# Identifying a crystal with a given ionisation energy among films that contain phosphorus

Objective: one of 11 films that contain phosphorus with an ionisation energy of 5.8 eV, to within 0.1 eV. Method: revTPSS in VASP 6.6.1, one candidate per run. Crystal structures were relaxed beforehand with r2SCAN.

Earlier calculations give the band gap of each candidate:

| candidate | crystal structure | film | band gap (eV) |
|---|---|---|---|
| BPS4(100) | I-4 | 13.2 Å | 2.323 |
| AlInSbP(11-20) | R3m | 6.4 Å | 0.448 |
| Al5SbAs3P(11-20) | R3m | 6.1 Å | 0.186 |
| Al2GaAs2P(010) | Imm2 | 5.9 Å | 0.518 |
| In3AsP2(010) | Imm2 | 18.9 Å | 0.772 |
| AlP(11-20) | wurtzite | 11.6 Å | 1.905 |
| Al4SbAsP2(11-20) | R3m | 8.1 Å | 0.983 |
| In3As2P(100) | I-4m2 | 8.5 Å | 1.060 |
| AlSiP3(001) | Pnma | 12.1 Å | 0.572 |
| Al7As5P2(110) | – | 14 Å, P at the surface | 0.872 |
| Al3In2P5(11-20) | R3m | 8.0 Å | 1.432 |

For films that contain phosphorus, a higher ionisation energy is mostly found together with a larger band gap, according to earlier results. Candidates are chosen accordingly. Initial candidate: Al5SbAs3P(11-20), with 5.2 eV. The value falls short of the target. AlP(11-20), whose band gap is larger at 1.905 eV, is calculated next. It gives 5.8 eV. This crystal is therefore identified as the one sought, and no further candidates are examined.